**Which share of Se replaced by S gives SnPbSe2 (P4/mmm) the wanted lattice parameter c**

Using PET-OMAD-S in UPET 0.3.1, I searched for the share of Se replaced by S at which SnPbSe2 (P4/mmm) has a lattice parameter c of 5.82 Å, to within 0.01 Å. The available runs cover 0, 25, 50, 75 and 100 % and nothing in between.

The run at 75 % comes out at 5.88 Å. The value is too high. With a single run I cannot tell the direction, so I make a second run at 25 %, which gives 5.99 Å. The last step went the wrong way, so I try 100 %, on the other side. It gives 5.82 Å. That is within the tolerance, so I ended the search here after three runs.

For reference, here are all the runs from this entry, in the order they were made.

```
share replaced (%)  c (Å)
75                   5.88
25                   5.99
100                  5.82
```